The aim was to identify, among 14 crystals that contain phosphorus, a crystal whose Debye temperature is 304.76 K to within 20.00 K, with each candidate calculated in turn by GFN1-xTB in tblite 0.8.0.

For each candidate, the table below gives the mean nearest-neighbour distance obtained in earlier calculations.

```json
[
  {"candidate": "In5AsP4", "structure": "R3m", "mean nearest-neighbour distance (Å)": 2.586},
  {"candidate": "B4AsP3", "structure": "P-43m", "mean nearest-neighbour distance (Å)": 1.992},
  {"candidate": "Ga8Sb2As3P3", "structure": "Pm", "mean nearest-neighbour distance (Å)": 2.478},
  {"candidate": "AlGa2AsP2", "structure": "C222_1", "mean nearest-neighbour distance (Å)": 2.417},
  {"candidate": "In4SbP3", "structure": "I-42m", "mean nearest-neighbour distance (Å)": 2.609},
  {"candidate": "Al2Ga4As3P3", "structure": "Cm", "mean nearest-neighbour distance (Å)": 2.419},
  {"candidate": "AlGaIn2P4", "structure": "Pm", "mean nearest-neighbour distance (Å)": 2.432},
  {"candidate": "AlP", "structure": "R-3m", "mean nearest-neighbour distance (Å)": 2.396},
  {"candidate": "Al3Ga3AsP5", "structure": "Cm", "mean nearest-neighbour distance (Å)": 2.405},
  {"candidate": "Al2In3P5", "structure": "R3m", "mean nearest-neighbour distance (Å)": 2.484},
  {"candidate": "AlInP2", "structure": "Cm", "mean nearest-neighbour distance (Å)": 2.424},
  {"candidate": "Al3GaIn2P6", "structure": "Cm", "mean nearest-neighbour distance (Å)": 2.417},
  {"candidate": "Al4As3P", "structure": "Amm2", "mean nearest-neighbour distance (Å)": 2.390},
  {"candidate": "AlB3AsP3", "structure": "P3m1", "mean nearest-neighbour distance (Å)": 2.059}
]
```

Among crystals that contain phosphorus, a larger mean nearest-neighbour distance has mostly gone with a lower Debye temperature in earlier results, and the choice of candidates is guided by this.

The first candidate is In4SbP3, with a calculated Debye temperature of 211.92 K. With the result below the target, we turned to Al2In3P5, whose mean nearest-neighbour distance of 2.484 Å is smaller, and found 313.74 K. As this value agrees with 304.76 K within the tolerance, this is the crystal sought, and the search ends here.